**The biaxial strain in the (0001) plane at which LiNbO2 (P6_3/mmc) attains a specified isotopically pure lattice thermal conductivity at 300 K**

The aim is to find the biaxial strain in the (0001) plane at which LiNbO2 (P6_3/mmc) attains an isotopically pure lattice thermal conductivity at 300 K of 25.8 W/(m K) (tolerance 0.6 W/(m K)). Calculations with PBEsol in Quantum ESPRESSO are used to answer this. Results can be obtained at -1.5, -0.75, 0 and +0.75 %. Intermediate or additional settings are not available.

At 0 %, the initial calculation yields 21.8 W/(m K). Since the value is too low and the direction is not yet known, -0.75 % is tried next. The result is 26.0 W/(m K). With this result inside the tolerance, the search stops.